At which volume per atom does the pressure of Be (Pm-3m) come to -1.0 GPa, within 0.3 GPa? Calculations with PBEsol in the unnamed plane-wave code give the answer. Calculations are available only at the following settings: 8.934, 10.029, 10.175, 10.26, 10.558, 10.963 and 11.37 Å³.

We start at 10.558 Å³, which gives -2.6 GPa. Given that the value is too low and that a smaller volume means a higher pressure, the appropriate next setting is 10.175 Å³. It yields 0.0 GPa. A straight line through the two latest points meets the target at roughly 10.322 Å³, so the next run is at the nearest available setting, 10.26 Å³. It yields -0.8 GPa. This is within tolerance: -0.8 GPa at 10.26 Å³. The search took three runs.